The task is to find the pressure at which the mean nearest-neighbour distance of HfWO5 (I4mm) reaches 1.8429 Å, within 0.0020 Å. Each run is a PBE calculation in VASP. Runs are available only at the following settings: 0, 2.5, 5 and 10 GPa.

A first calculation at 0 GPa gives 1.8795 Å.
The current value is too high. Since pressure usually brings the atoms closer together, the next run uses 2.5 GPa, which gives 1.8693 Å.
A straight line through the last two runs reaches the target at about 9.0 GPa. The nearest available setting is 10 GPa, which gives 1.8428 Å.
That lies within the tolerance, which ends the search.